Crystals that contain barium: locating a crystal with a chosen density of states near the Fermi level

This search covers 14 crystals that contain barium. We seek a density of states near the Fermi level of 0.853 states/eV per atom within 0.040 states/eV per atom. Each candidate is calculated in turn with PBE in FLEUR MaX-R8.1. The crystal structures were relaxed with PBEsol beforehand.

The table lists the mean atomic mass of each candidate, which is already known.

| candidate | structure | mean atomic mass (u) |
|---|---|---|
| BaPtSn | P-6m2 | 150 |
| BaLaCd4 | F-43m | 121 |
| BaPtSb | P-6m2 | 151 |
| BaNbPt4 | F-43m | 168 |
| BaMn2P2 | I4/mmm | 62 |
| BaLu2Zr | P-6m2 | 145 |
| BaPbO3 | cubic perovskite | 79 |
| BaLu2Ta | P-6m2 | 167 |
| BaSrNb2O6 | P4/mmm | 51 |
| BaNaSi4 | P2/m | 45 |
| BaSiSb2 | P3m1 | 102 |
| BaIn2AgPd | I4mm | 116 |
| BaVO3 | cubic perovskite | 47 |
| BaNb2SnO6 | P4/mmm | 54 |

Earlier results for crystals that contain barium show that a higher mean atomic mass mostly goes with a higher density of states near the Fermi level. This guides the choice.

1. A first calculation, for BaNb2SnO6, gives 0.305 states/eV per atom.
2. Below the target, the search moves to a higher mean atomic mass and takes BaLaCd4 (121 u). This gives 0.692 states/eV per atom.
3. By a straight line through the last two points, the target lies near a mean atomic mass of 149 u. We take BaPtSn, with 150 u, and obtain 0.830 states/eV per atom.

The result is close enough to 0.853 states/eV per atom, so this is the crystal looked for.